Our target is a density of 4.80 g/cm³ for LiNiO2 (C2/m), within 0.01 g/cm³. We vary the biaxial strain in the (100) plane and calculate each setting with PBEsol in Quantum ESPRESSO. The answer has to come from a fixed set of settings, because runs are possible only at 0, +1.5, +3 and +4.5 %.

At 0 %, our first run yields 4.89 g/cm³.

The value so far is too high. Since stretching a crystal usually lowers its density, we move to +1.5 %, which gives 4.80 g/cm³. The result matches 4.80 g/cm³ within the tolerance, which ends the search.